Target mean nearest-neighbour distance for WMoSe4 (P-6m2): a scan over biaxial strain in the (0001) plane

The aim is to find the biaxial strain in the (0001) plane at which the mean nearest-neighbour distance of WMoSe4 (P-6m2) reaches 2.5402 Å, within 0.0005 Å. Calculations with PET-OMat-S+D3(BJ) in UPET answer this. Calculations could be carried out at 0, +0.5, +1 and +1.5 % and at no other settings.

A first calculation at +0.5 % returns 2.5336 Å.

The result so far is too low. It is known that stretching a crystal usually moves its atoms apart. The next run therefore uses +1.5 %. It gives 2.5402 Å. The tolerance is met, and the search stops after two runs.